Setting thickness of a film with (001) faces to obtain a target band gap for BeO (P4_2/mnm)

The question was which thickness of a film with (001) faces gave BeO (P4_2/mnm) a band gap of 7.07 eV, within 0.01 eV. It was answered with calculations using HSE06@PBE in GPAW 26.7.0. The geometries had been relaxed with a different method, r2SCAN, prior to these calculations. The workflow allowed runs at 5.4, 8.1, 10.8 and 13.4 Å and at no other settings.

The first run, at 13.4 Å, gave 7.13 eV. A value that was too high came from the first run, which had used the setting at the end of the range. The search therefore continued with 8.1 Å on the only side left, and this run gave 7.07 eV. With the result within the tolerance around the target of 7.07 eV, the search was complete after two runs.